Target for this search: a substitution energy of 0.201 eV, within 0.050 eV, among 9 indium-doped crystals. Candidates are calculated in turn with PBE in the unnamed plane-wave code. Each candidate's distance to the site's neighbours, taken from earlier calculations, appears in the following table.

```
candidate    crystal structure                      defect  mean distance to neighbours (Å)
Pt3IrSi4                    Pm  In-doped, cell of 32 atoms                            2.741
Si3Ge3Sn2C2                 Cm  In-doped, cell of 30 atoms                            2.281
Cu3AuSn4                  P2/m  In-doped, cell of 32 atoms                            2.800
Y2ZnPt                  P4/mmm  In-doped, cell of 32 atoms                            3.334
Si2GeO6                     C2  In-doped, cell of 36 atoms                            2.035
CdS                   wurtzite  In-doped, cell of 36 atoms                            2.558
NiPdSi2                 Pmn2_1  In-doped, cell of 32 atoms                            2.687
ScTaPb2O6                 Amm2  In-doped, cell of 30 atoms                            2.265
Si3Ge4Sn2C                Imm2  In-doped, cell of 30 atoms                            2.585
```

For indium-doped crystals, earlier results indicate that substitution energy mostly falls where distance to the site's neighbours is larger. The search uses this to pick candidates.

1. A first calculation on In-doped Y2ZnPt yields −0.173 eV.
2. Too low. Next is In-doped Cu3AuSn4, whose distance to the site's neighbours of 2.800 Å is smaller, with a result of −0.020 eV.
3. Since the result is too low, In-doped Pt3IrSi4 is chosen next for its smaller distance to the site's neighbours of 2.741 Å, and it gives 1.044 eV.

With three runs completed, the search comes to an end without finding the wanted crystal. Both the results and the rule behind the search point to a distance to the site's neighbours between 2.741 Å and 2.800 Å. Among the candidates not yet computed, none has a value in that interval. The best result remains In-doped Cu3AuSn4's, with −0.020 eV.